This search varies the biaxial strain in the (001) plane for Mg3Hg3Se5S (Cm) until its volume per atom comes within 0.030 Å³ of 28.487 Å³. Each run uses PET-OMat-S in UPET 0.3.1. Runs are possible only at 0, +0.5, +1 and +1.5 %.

Starting at 0 %, the calculation returns 28.136 Å³.
Because stretching a crystal usually gives it more volume, a value that is too low calls for a step toward +0.5 %. That run yields 28.300 Å³.
The last two runs, joined by a straight line, point to about +1.07 %. The next run, at +1 %, the nearest available setting, gives 28.468 Å³.
That is within the tolerance. The search ends after three runs.